Which of 15 crystals of three elements has a maximum zone-centre phonon frequency without LO shift of 650.7 cm⁻¹, within 20.0 cm⁻¹? Each candidate is calculated in turn. The calculations use MACE-MPA-0+D3(BJ) in MACE. Earlier calculations supply the bulk modulus. The table gives it for every candidate.

```
candidate,structure,bulk modulus (GPa)
MgSn3O4,Pmm2,47
CuAgSe,Cmcm,44
Zr3GeO8,Cmmm,190
Zn4TeSe3,R3m,59
Al2SeS2,Imm2,47
SnSiO4,I4_1md,219
AlIn3Bi4,P3m1,39
Sn5Se2S8,P3m1,38
Ge2CO2,I-4m2,99
As2Se2S,Cm,22
MgGeO3,R-3c,114
Cs2PbSe3,C2/m,15
Lu3NbO7,Cmmm,173
CdSn5O6,Cm,50
Zr5SeS9,P3m1,45
```

Among crystals of three elements, a higher bulk modulus mostly goes with a higher maximum zone-centre phonon frequency without LO shift. Earlier results show this. The choice of candidate follows from it. A first calculation for Al2SeS2 gives 436.0 cm⁻¹. The value falls short. A higher bulk modulus should help. MgGeO3 has 114 GPa and gives 747.5 cm⁻¹. Linear estimate: the target lies at a bulk modulus of about 93 GPa. Among those left, Ge2CO2 is closest, with 99 GPa. It gives 662.4 cm⁻¹. Ge2CO2 reaches the target of 650.7 cm⁻¹ with 662.4 cm⁻¹. That took three runs.